The question is at which pressure the band gap of KLuS2 (R-3m) reaches 2.019 eV, within 0.006 eV. I answered it with PBEsol calculations in SIESTA. Only 0, 0.5, 1 and 2 GPa are available as settings for the runs, so intermediate values can't be checked directly.

Starting at 0 GPa, the result is 2.036 eV. Since the first run used an extreme setting and its value was too high, the search can only move one way from there. The next run, with 1 GPa, gave 1.978 eV. Going by a straight line through the previous two points, the target should be near 0.29 GPa. At 0.5 GPa, the nearest setting on offer, the result is 2.007 eV. That's where the search stops, with no setting inside the tolerance. The target, 2.019 eV, lies between what 0 GPa and 0.5 GPa give, and those two are neighbours. 0.5 GPa is the closer of the pair at 2.007 eV, and linear interpolation puts the crossing near 0.29 GPa.